At which pressure does the lattice parameter a of CuScO2 (R-3m) come to 3.2010 Å, within 0.0030 Å? The question is addressed by calculations with PBEsol, carried out in Quantum ESPRESSO. Runs can be carried out at 0, 2.5, 5 and 7.5 GPa, and at no other settings.

For the first run, at 2.5 GPa, the value obtained is 3.1761 Å. As the result is too low and pressure usually shortens the lattice parameters, the search moves to 0 GPa. That run gives 3.2005 Å. Since the target of 3.2010 Å is met within the tolerance, the search stops here.